Among 14 crystals of space group Pm, the search is for one with a shear modulus of 55.21 GPa within 4.00 GPa, using MACE-MPA-0 calculations in MACE, one candidate at a time.

Each candidate's mean nearest-neighbour distance, known from earlier calculations, appears in the following table.

| candidate | mean nearest-neighbour distance (Å) |
|---|---|
| NbPt4MoSi6 | 2.4531 |
| Al3In3Co2Au2 | 2.5511 |
| Bi2Sb2Te3Se3 | 2.7811 |
| CoPtIr2Si4 | 2.3766 |
| ZrTi2PtSi4 | 2.4915 |
| MgZnCdHgSe4 | 2.5719 |
| CoPd5Si2Ge | 2.4114 |
| Si5SnC6 | 1.9110 |
| ZnCd2HgS4 | 2.4681 |
| ZnCd2HgTe4 | 2.7866 |
| Ti3Co2NiSi2Ge | 2.4237 |
| Co2PdPtSi2Ge2 | 2.3573 |
| FeCoNi2B4 | 1.9514 |
| ZnCd2HgSe4 | 2.5989 |

Among crystals of space group Pm, a larger mean nearest-neighbour distance has mostly gone with a lower shear modulus in earlier results. The choice of candidates follows this trend.

The search opens with Al3In3Co2Au2, which gives 39.62 GPa. The value lies below the target, so the search turns to a smaller mean nearest-neighbour distance and takes NbPt4MoSi6, at 2.4531 Å. This gives 85.01 GPa. Drawing a straight line through the two latest results gives a mean nearest-neighbour distance of about 2.5174 Å. Among the remaining crystals, ZrTi2PtSi4 (2.4915 Å) is nearest, with a result of 52.68 GPa. Its value matches the target of 55.21 GPa within the tolerance, so the search ends here.